The biaxial strain in the (0001) plane that gives AlAg (WC type) a chosen density

The task is to find a biaxial strain in the (0001) plane for AlAg (WC type). At that biaxial strain in the (0001) plane, the density should be 6.65 g/cm³, within 0.01 g/cm³. Calculations with SevenNet-0 in SevenNet 0.13.0 answer this. The settings at which a calculation may be performed are restricted to -2, -1, 0, +1 and +2 %.

A first calculation at 0 % gives 6.58 g/cm³. So far the result was too low. It is known that stretching a crystal usually lowers its density. That pointed to -1 % as the next setting. The run gave 6.65 g/cm³. The value is close enough to the target. No further runs are needed.